The question here is at which share of Re replaced by Os the volume per atom of Re (hcp) reaches 14.54 Å³, to within 0.03 Å³. We answer it with PBEsol calculations in Quantum ESPRESSO 7.5. The available settings are 0, 12.5, 50, 87.5 and 100 %. Any answer therefore has to be one of these values.

To start, we try 100 %, which gives 13.87 Å³. We started at the edge of the range of settings. That result was too low, which left only the settings on one side as candidates. Of these, 50 % came next, with a result of 14.18 Å³. We moved in the right direction but stopped short of the target. Going on to 12.5 % gives 14.46 Å³. Drawing a straight line through the last two results, we expect the target near 2 %. We take the closest setting we can, 0 %, and get 14.55 Å³. The value is within the tolerance, which completes the search after four runs.